Our question is at what biaxial strain in the (0001) plane the bulk modulus of SrGaSiH (P3m1) reaches 47.0 GPa, allowing a tolerance of 0.6 GPa. To answer it, we run calculations with PBEsol in Quantum ESPRESSO. Only 0, +1.2, +2.4 and +3.6 % are available as settings for the runs, and any answer must be chosen from among them.

The first run is made at 0 % and gives a value of 55.5 GPa.

Since the first run sat at the edge of the available settings and its value was too high, all remaining candidates lie on one side. Of these, +2.4 % comes next, and it gives 46.9 GPa.

This is close enough to 47.0 GPa to count as a match, so no further runs are needed. In total we made two runs.